Which biaxial strain in the (0001) plane brings the strain normal to the plane of MnZnSeS (P3m1) to 0.61 %, within 0.10 %? Calculations with PBE, done in GPAW, settle this. The available settings are -1.6, -0.8, +0.8 and +1.6 %. No other setting can be run.

The first run, at -1.6 %, gives 1.27 %.

The value so far is too high. Since a crystal that is stretched in a plane usually gets thinner across it, the next setting is +0.8 %. It gives -0.64 %.

A straight line through the last two runs reaches the target at about -0.77 %. The nearest available setting is -0.8 %. It gives 0.64 %.

This lies within the tolerance. The search is complete after three runs.